Question: which of 12 crystals that contain gallium has a maximum zone-centre phonon frequency without LO shift of 207.0 cm⁻¹, within 10.0 cm⁻¹? The maximum zone-centre phonon frequency without LO shift is calculated with PBE in VASP, one candidate at a time. Known volume per atom, taken from earlier calculations, per candidate:

| candidate | structure | volume per atom (Å³) |
|---|---|---|
| GaInO3 | R3c | 11.518 |
| GaPSe4 | I-4 | 27.900 |
| Al2Ga2Sb3As | R3m | 28.486 |
| LiGaSe2 | R3m | 24.133 |
| Ti3GaN4 | Pm-3m | 9.765 |
| Ga5InP6 | Cm | 21.719 |
| GaAgSe2 | I-42d | 25.745 |
| Ga4N | Pm-3m | 16.710 |
| Al4GaAs5 | R3m | 23.587 |
| Mn3Ga | Pm-3n | 11.539 |
| Ga2InSb3 | Imm2 | 32.070 |
| GaIn3O6 | R3 | 12.410 |

For crystals that contain gallium, earlier results indicate that the maximum zone-centre phonon frequency without LO shift is mostly lower where the volume per atom is larger. The search uses this to decide which candidate to try.

1. Run 1 is GaAgSe2. Its maximum zone-centre phonon frequency without LO shift comes out as 224.7 cm⁻¹.
2. Too high, so the search moves to a larger volume per atom. GaPSe4 has 27.900 Å³ and gives 404.6 cm⁻¹.
3. The rule of thumb fails for GaPSe4. Its result lies further from the target. Other things than the volume per atom matter too. Search continues. As the result is too high, a candidate with a larger volume per atom is taken next. For Ga2InSb3 (32.070 Å³), the calculation gives 202.6 cm⁻¹.

This crystal meets the target. Done.